Search for a target mean nearest-neighbour distance among crystals of four elements

The search covers 13 crystals of four elements, with the goal of a mean nearest-neighbour distance of 1.328 Å to within 0.060 Å. Candidates are calculated one by one with r2SCAN+D3(BJ) as implemented in the unnamed plane-wave code.

For all candidates, the mean atomic mass is available in advance, as shown below.

| candidate | structure | mean atomic mass (u) |
|---|---|---|
| CsKNa2Se2 | P-4m2 | 62.7 |
| H7C14N2Cl | P-1 | 9.9 |
| K4CdAsP | R3m | 53.5 |
| Sr2ZrTiO6 | I4/m | 41.0 |
| Ga2CuAgSe4 | I-4 | 78.3 |
| ReMoSeS3 | Pm | 76.2 |
| GaInGe2Te6 | P312 | 109.5 |
| CuAg2PS4 | I-4 | 54.8 |
| YGaIn2N4 | Cm | 55.5 |
| W2Mo3Se7S3 | Cm | 87.0 |
| ZrHf2Se5S | Cm | 97.2 |
| CuCNO | P6_3mc | 26.4 |
| Sc3Ga2InN6 | R3 | 39.4 |

For crystals of four elements, earlier results show a general trend: where the mean atomic mass is higher, the mean nearest-neighbour distance is mostly larger. This trend guides the choice. The first candidate is W2Mo3Se7S3, whose mean nearest-neighbour distance comes out as 2.465 Å. Because the last result is too high, the search moves to a crystal with a lower mean atomic mass, namely Sc3Ga2InN6 (39.4 u). The result is 2.008 Å. This is too high, so the next candidate should have a lower mean atomic mass: H7C14N2Cl, with 9.9 u. It gives 1.201 Å. The last two results, joined by a straight line, indicate a mean atomic mass of about 14.5 u. The next candidate is therefore CuCNO, whose mean atomic mass of 26.4 u is closest, and the calculation gives 1.344 Å. Since this result is within the tolerance of the target value, the search among the candidates is complete.